For ZnO (wurtzite), the biaxial strain in the (0001) plane that brings the longitudinal speed of sound to 5.946 km/s within 0.005 km/s was sought through calculations with PBEsol in Quantum ESPRESSO 7.5. Runs are restricted to the settings -1, -0.5, 0, +0.5 and +1 %.

Initially, a value of 5.878 km/s was obtained at +0.5 %. As the value was too low and the direction of change was not yet known, a second run was made at +1 %. It gave 5.850 km/s. By a linear estimate, the target is reached at about −0.71 %. The run at the nearest setting, −0.5 %, yielded 5.925 km/s. A linear estimate from the last two runs places the target near −0.92 %. The run was made at −1 %, the closest setting available, and gave 5.945 km/s. This lies within the tolerance, and the search was ended after four runs.